Finding the strain along [001] under uniaxial stress that gives Ge2Sn2Te3Se (Cm) a target mean nearest-neighbour distance

The question here is at which strain along [001] under uniaxial stress the mean nearest-neighbour distance of Ge2Sn2Te3Se (Cm) reaches 2.8577 Å, within 0.0010 Å. We answer it with PBE calculations in VASP 6.6.1. Calculations are possible at -1.6, -0.8, 0, +0.8 and +1.6 %, and at no other settings.

Our first setting is 0 %, which gives 2.8525 Å. So far the value is too low, and stretching a crystal usually moves its atoms apart. That points to +1.6 % as the next setting, and it gives 2.8740 Å. The results at 0 % and +1.6 % lie on either side of the target. A run at +0.8 %, between them, gives 2.8584 Å. This is within the tolerance of the target, so the search stops here.